## Tuning the density of CdPb2Te2Se (I4mm) through the biaxial strain in the (001) plane

The task is to find the biaxial strain in the (001) plane at which CdPb2Te2Se (I4mm) has a density of 7.3 g/cm³. A deviation of 0.1 g/cm³ is allowed. Each run uses r2SCAN in VASP. The runs are limited to 0, +1, +2 and +3 %.

We begin with +1 %. This gives 7.6 g/cm³.

The result so far is too high. We know that stretching a crystal usually lowers its density. So the next run uses +2 %. It gives 7.5 g/cm³.

The direction was right, but the step was too small. The next run is at +3 %. The result is 7.3 g/cm³.

The result agrees with 7.3 g/cm³ within the tolerance. The search ends after three runs.